Finding the pressure at which Sr2TiPbO6 (P4/mmm) reaches a given mean nearest-neighbour distance

Question: which pressure gives Sr2TiPbO6 (P4/mmm) a mean nearest-neighbour distance of 2.1346 Å, to within 0.0010 Å? Runs with SevenNet at the SevenNet-l3i5 level settle it. The possible settings are 0, 1.5, 3 and 6 GPa, and no others.

First result: 2.1550 Å, at 1.5 GPa. The current value is too high. Pressure usually brings the atoms closer together, so 3 GPa is the next choice, and it gives 2.1482 Å. From a straight line through the last two runs, the estimate is 6.0 GPa. The run at 6 GPa, nearest to it, gives 2.1351 Å. That matches 2.1346 Å within tolerance, so the search stops here, after three runs.